## A target band gap among crystals that contain gallium

The task is to find, among 8 crystals that contain gallium, a crystal with a band gap of 1.09 eV, to within 0.07 eV. Each candidate is calculated separately with PBE in ABINIT 10.8.3. Earlier calculations give the formation energy of each candidate. The table below lists these values.

| candidate | structure | formation energy (eV/atom) |
|---|---|---|
| TiTaGaO6 | P4_2nm | −2.5857 |
| TiGaInAs3 | P3m1 | −0.2334 |
| Ga3InB4O12 | R32 | −2.0388 |
| AlGa3Sb3As | P3m1 | −0.1782 |
| Ga3Sb2P | C222_1 | −0.2161 |
| Ga4BiP3 | P-4m2 | −0.2389 |
| Ga4BiN3 | P-4m2 | −0.1548 |
| AlGa4P5 | Imm2 | −0.4710 |

We can make use of earlier results for crystals that contain gallium. In those, the formation energy and the band gap mostly move in opposite directions, so a higher formation energy points to a smaller band gap.

We begin with Ga4BiN3. Its band gap comes out as 0.00 eV. Too low. To bring the value up, we move to a lower formation energy. The next candidate is AlGa4P5 with −0.4710 eV/atom, and it gives 1.63 eV. A straight line through the last two results puts the target at a formation energy of about −0.3662 eV/atom. Of the crystals left, Ga4BiP3 comes nearest, with −0.2389 eV/atom. It gives 0.00 eV. No crystal turned up this time. Taken together, the results and the search rule point to a formation energy between −0.4710 eV/atom and −0.2389 eV/atom. Yet every candidate still untried lies outside that interval. So the search closes here, and the best result remains that of AlGa4P5, with 1.63 eV.